## Ionisation energy among films with (110) faces

Goal: an ionisation energy of 4.948 eV, within 0.200 eV. Candidates: 15 films with (110) faces. Method: PBE in VASP 6.6.1, one candidate per run.

We already have the band gap of each candidate from earlier calculations. They are listed below.

```
candidate     crystal structure    film  band gap (eV)
CaMgGe(110)        half-Heusler  19.2 Å          0.639
In2Se3(110)                Imm2  11.6 Å          1.250
LiGaS2(110)               I-42d   6.0 Å          2.691
NbCrO4(110)              I4_1md   9.4 Å          0.842
Mg2Pb(110)         antifluorite   4.9 Å          0.259
CdSiAs2(110)              I-42d   8.5 Å          0.829
Na3Sb(110)                Fm-3m   5.3 Å          0.281
BAs(110)            zinc blende  11.9 Å          0.192
NaLaO2(110)            I4_1/amd   5.1 Å          1.137
GaCuSe2(110)              I-42d   6.0 Å          0.775
PbSe(110)             rock salt  15.4 Å          0.269
MgZnO2(110)              P4/mmm   6.4 Å          1.108
LiSi2N3(110)             Cmc2_1   4.6 Å          3.211
Ga2O3(110)                 C2/m  12.0 Å          1.810
ZnCl2(110)                I-42d   6.2 Å          3.888
```

Earlier results for films with (110) faces help here. In these, the ionisation energy is mostly higher when the band gap is larger.

The calculation for ZnCl2(110) comes first. It gives an ionisation energy of 7.637 eV.

Too high. Next is Ga2O3(110), whose band gap is smaller (1.810 eV). The result is 6.845 eV.

This is too high, so we need a smaller band gap. BAs(110) has 0.192 eV. Its result is 5.112 eV.

This crystal matches the target. The search ends.